Which of the 12 crystals of three elements has a transverse speed of sound of 2.03 km/s, give or take 0.09 km/s? I checked one candidate at a time with PET-OMat-S calculations in UPET 0.3.1. The table below collects the mean nearest-neighbour distance of the candidates from earlier calculations.

| candidate | structure | mean nearest-neighbour distance (Å) |
|---|---|---|
| Ta2NbC3 | C2/c | 2.229 |
| HgPd2Se3 | P-3m1 | 2.566 |
| Pb5TeS4 | C2/m | 2.995 |
| TiTaAl6 | C2/m | 2.711 |
| ZrAlC2 | P4/mmm | 2.232 |
| Hf2NiRu | Immm | 2.756 |
| ZrAlC2 | R-3m | 2.240 |
| ThSbTe | P4/nmm | 3.240 |
| PbZrO3 | cubic perovskite | 2.267 |
| FeNi2Pt | Pmmm | 2.528 |
| ZrIrSi2 | Pmn2_1 | 2.566 |
| Co4NiCu5 | Cm | 2.458 |

Earlier results for crystals of three elements show that those with a larger mean nearest-neighbour distance mostly have a lower transverse speed of sound, so I used that to guide the choice.

ZrAlC2 (P4/mmm) came first and gave 4.64 km/s. With the result too high, Pb5TeS4 came next because of its larger mean nearest-neighbour distance (2.995 Å). It gave 1.83 km/s. To bring the value up, I chose TiTaAl6, with a smaller mean nearest-neighbour distance of 2.711 Å, and it gave 4.05 km/s. The value was above the target. Going to a larger mean nearest-neighbour distance meant Hf2NiRu, at 2.756 Å, which gave 2.03 km/s. That matches the target of 2.03 km/s, so the search among the crystals ended here after four runs.